**The maximum zone-centre phonon frequency without LO shift of crystals that contain tin and the search for a given value**

Which of 10 crystals that contain tin has a maximum zone-centre phonon frequency without LO shift of 274.95 cm⁻¹, within 6.00 cm⁻¹? To find out, I calculated the maximum zone-centre phonon frequency without LO shift of the candidates one at a time with PET-OMat-S+D3(BJ) in UPET. From earlier calculations, the volume per atom of every candidate is already known. The values are as follows.

```
candidate          volume per atom (Å³)
Hf2Sn2SeS7 (P3m1)                  22.5
HfSnSe2S2 (P2/m)                   23.7
SiSnSe2S2 (Pm)                     22.3
ZrVSnS6 (P3m1)                     20.4
Sn3Se4S2 (Cm)                      24.8
TiPtSnSe6 (Cm)                     22.1
Cs2SnPbCl6 (P4/m)                  34.6
Sn3Se5S (R3)                       25.3
Ge5SnN8 (R-3m)                     10.6
Sn5Se7S3 (Cm)                      24.9
```

For crystals that contain tin, earlier results indicate that the maximum zone-centre phonon frequency without LO shift is mostly lower where the volume per atom is larger. The choice of candidates followed this. I began with HfSnSe2S2, whose maximum zone-centre phonon frequency without LO shift came out as 307.23 cm⁻¹. As the value was too high, I moved to Sn5Se7S3, whose volume per atom of 24.9 Å³ is larger. It gave 295.62 cm⁻¹. To bring the value down, the next crystal needed a larger volume per atom. I took Sn3Se5S, with 25.3 Å³, and the result was 278.57 cm⁻¹. That result identifies the crystal I was looking for, and no further candidates were examined.